# Looking through crystals that contain germanium for a given effective electron mass

I am looking for a crystal among 13 crystals that contain germanium whose effective electron mass is 0.09 mₑ, within 0.02 mₑ. Each candidate is calculated in turn with LDA in GPAW. Structural relaxation was done beforehand with r2SCAN.

For each candidate, the table below lists the minimum direct gap from earlier calculations.

| candidate | minimum direct gap (eV) |
|---|---|
| SiGe3O8 (P2/m) | 2.056 |
| GeSnO4 (Cmmm) | 0.957 |
| BeAg2GeS4 (I-4) | 1.288 |
| Hf2TiGeO8 (Cm) | 3.038 |
| Ag2GeS3 (Cmc2_1) | 0.533 |
| Ge7C5 (R3) | 0.691 |
| Si5GeN8 (Cc) | 4.324 |
| Hf2GeSnO8 (Cm) | 2.743 |
| Si4GeC5 (P3m1) | 2.959 |
| ZrSi2GeO8 (P-1) | 2.474 |
| AlGeP (P3m1) | 0.975 |
| Ge2Bi2Te3S2 (Cm) | 0.620 |
| Si3Ge3N8 (Cc) | 3.585 |

Among crystals that contain germanium, the minimum direct gap and the effective electron mass have mostly risen together in earlier results: where the minimum direct gap is larger, the effective electron mass is usually larger. The search uses this as a guide.

Hf2TiGeO8 is calculated first and gives 5.09 mₑ.

Too high, so I pick Ag2GeS3, whose minimum direct gap is smaller at 0.533 eV. Its result is 0.10 mₑ.

So this is the crystal that fits the target of 0.09 mₑ. The search ends after two runs.